Finding the biaxial strain in the (001) plane that gives MgO (rock salt) the in-plane stress I want

The aim is to locate the biaxial strain in the (001) plane for which the in-plane stress of MgO (rock salt) comes to -3.17 GPa within 0.60 GPa, using LAK in VASP. The choice is restricted to -1.6, -0.8, +0.8 and +1.6 %, since those are the only settings at which runs can be made.

Starting at +1.6 %, the calculation yields 5.08 GPa. The value so far is too high, and since more stretching needs more tensile stress, the next setting to try is +0.8 %, which gives 2.67 GPa. A linear estimate from the last two results points to roughly -1.14 %. Running at -0.8 %, the nearest setting to that, gives -3.12 GPa. That is within the tolerance of the target, so the search stops here.